Finding the share of In replaced by Al that gives InSe (P6_3/mmc) a chosen lattice parameter c

Using HSE06+D3 in VASP, we search for the share of In replaced by Al at which the lattice parameter c of InSe (P6_3/mmc) equals 17.25 Å, give or take 0.02 Å. Since calculations could be done at 0, 62.5, 75 and 100 % only, the question must be answered among these values.

Starting at 62.5 %, we find 17.03 Å. The result lies below the target, and the direction is not yet known, so we add a run at 75 %. It gives 16.94 Å.

This went the wrong way, and the next run is therefore at 0 %, on the opposite side, giving 17.26 Å. The result is therefore acceptable and no further runs are needed.

For reference, the table below gathers all the runs, in the order in which they were made.

| share replaced (%) | c (Å) |
|---|---|
| 62.5 | 17.03 |
| 75 | 16.94 |
| 0 | 17.26 |